### Locating the biaxial strain in the (10-10) plane at which Ti (hcp) reaches a target maximum zone-centre phonon frequency without LO shift

Ti (hcp): the biaxial strain in the (10-10) plane is sought at which the maximum zone-centre phonon frequency without LO shift equals 211.6 cm⁻¹ within 3.0 cm⁻¹. Runs use vdW-DF in SIESTA. The available settings are limited to -2.4, -1.2, 0, +1.2 and +2.4 %.

Run 1 at 0 % yields 168.4 cm⁻¹. Below target, direction not yet known. A second run at +1.2 % yields 162.0 cm⁻¹. Wrong direction. The next run, at -2.4 %, gives 211.0 cm⁻¹. The result lies within tolerance. Total: three runs.